### Search among crystals of space group Pmm2 for a target longitudinal speed of sound

Calculations with PBEsol in SIESTA 5.4.2 are made for one candidate at a time to find which of 9 crystals of space group Pmm2 has a longitudinal speed of sound of 4.30 km/s to within 0.06 km/s.

For guidance, the mean atomic mass of each candidate is known and tabulated here.

| candidate | mean atomic mass (u) |
|---|---|
| Zn2Cd2GeSnO8 | 48.21 |
| AlGa2InSb4 | 96.04 |
| NiAg5Sn2 | 104.43 |
| InCuSeS | 72.35 |
| GaInSbAs | 95.31 |
| Al4As3P | 45.46 |
| GaInSbP | 84.32 |
| LaCoSeO2 | 61.76 |
| AlGaSbP | 62.36 |

Among crystals of space group Pmm2, a higher mean atomic mass has mostly gone with a lower longitudinal speed of sound in earlier results, and the search uses this to choose the next candidate.

Run 1: LaCoSeO2, 5.11 km/s. Since the result is above target, GaInSbP is chosen for its higher mean atomic mass of 84.32 u. It gives 4.33 km/s. The value agrees with 4.30 km/s within tolerance, which identifies this crystal as the one being searched for.